This entry tracks a search over biaxial strain in the (001) plane for ZrNb3CN3 (Pm). The target is a mean nearest-neighbour distance of 2.1838 Å within 0.0020 Å, and each run uses PBEsol in VASP 6.6.1. We can run at -2.4, -1.2, 0, +1.2 and +2.4 %, with nothing in between.

The search starts at 0 %, which gives 2.1946 Å. Because stretching a crystal usually moves its atoms apart, a value that is too high means stepping toward -1.2 %. Result: 2.1848 Å. Close enough to 2.1838 Å. Done after two runs.